This section searches 12 crystals of space group R3m for a minimum direct gap of 1.258 eV within 0.070 eV, calculating one candidate at a time with LDA in VASP.

Earlier calculations provide the mean nearest-neighbour distance for all candidates. These values are collected below.

| candidate | mean nearest-neighbour distance (Å) |
|---|---|
| NbSbC2 | 2.09 |
| Sb3AsSe3 | 2.47 |
| ZnCdSe2 | 2.46 |
| ZrSnPb2O6 | 2.10 |
| AlInCdO4 | 1.98 |
| AlGa2In2N5 | 2.15 |
| ScZnAlO4 | 1.91 |
| Sc2GaIn2N5 | 2.21 |
| ScNbCo2Bi2 | 2.54 |
| Al7AsP6 | 2.36 |
| Mg2SeS | 2.46 |
| Ga5AsP4 | 2.34 |

In earlier results for crystals of space group R3m, the mean nearest-neighbour distance and the minimum direct gap mostly move in opposite directions, a larger mean nearest-neighbour distance corresponding to a smaller minimum direct gap. This trend directs the search. Starting with ZnCdSe2, one obtains 0.605 eV. The result falls short of the target. The next candidate is therefore Ga5AsP4, whose mean nearest-neighbour distance is smaller at 2.34 Å. Its result is 1.293 eV. This crystal is therefore the one sought, and the search ends.